The aim here is to find the pressure at which the volume per atom of TiS2 (rutile) reaches 19.22 Å³, within 0.06 Å³. Calculations with r2SCAN in the unnamed code provide the answer. Because runs can only be performed at 0, 2, 4 and 6 GPa, the question comes down to choosing among these settings.

A first calculation at 0 GPa yields 19.63 Å³. It is known that pressure lowers the volume per atom. Since the value found so far is too high, the search shifts accordingly to 4 GPa, where the result is 18.85 Å³. Fitting a straight line to the last two points puts the target near 2.1 GPa. At 2 GPa, the nearest setting available, the result is 19.21 Å³. The result sits close enough to the target to count as a hit, and the search finishes after three runs.